Which pressure gives MgSe (rock salt) a shortest interatomic distance of 2.734 Å, within 0.004 Å? We answer this with PBE calculations in the unnamed plane-wave code. We restrict the search to -2, -1, 0, 0.3, 0.7, 1.5, 3, 5, 7.5 and 10 GPa, since these are the only settings at which a run is possible.

We start with -2 GPa and obtain 2.787 Å. The value so far is too high. Since pressure usually brings the atoms closer together, we move to 0.7 GPa, which gives 2.744 Å. The last two runs, joined by a straight line, put the target at about 1.33 GPa. We take 1.5 GPa as the nearest setting and find 2.733 Å. This result meets the target within the tolerance, and the search ends.